WO3 (ReO3 type): share of O replaced by S required for a target volume per atom

The share of O replaced by S is sought at which WO3 (ReO3 type) has a volume per atom of 16.924 Å³, within 0.600 Å³, using calculations with r2SCAN in GPAW. No settings other than 0, 33.3, 66.7, 83.3 and 100 % were accessible to the calculations.

The initial run at 66.7 % yields 20.725 Å³. With the value too high and only one run so far, a second run at 0 % is needed. It yields 13.656 Å³. Drawn through the last two runs, a straight line meets the target at about 31 %. The next run is at 33.3 %, the nearest setting, and gives 16.922 Å³. This is close enough to the target, and three runs suffice.

The table below summarizes every run, arranged in the sequence in which it was performed.

| share replaced (%) | volume per atom (Å³) |
|---|---|
| 66.7 | 20.725 |
| 0 | 13.656 |
| 33.3 | 16.922 |